We look for the biaxial strain in the (0001) plane that brings the mean nearest-neighbour distance of ZrCo6Ge6 (P6/mmm) to 2.460 Å, to within 0.001 Å, with PBE calculations run in VASP 6.6.1. No setting other than -1.5, 0, +1.5 and +3 % can be run.

The run at 0 % comes first and returns 2.456 Å. Too low. With a single point the direction is unknown, so we try +3 %, which gives 2.449 Å.

A straight line through the last two runs reaches the target near -1.7 %. The nearest available setting is -1.5 %, which gives 2.460 Å. That meets the target 2.460 Å within the tolerance. Search complete after three runs.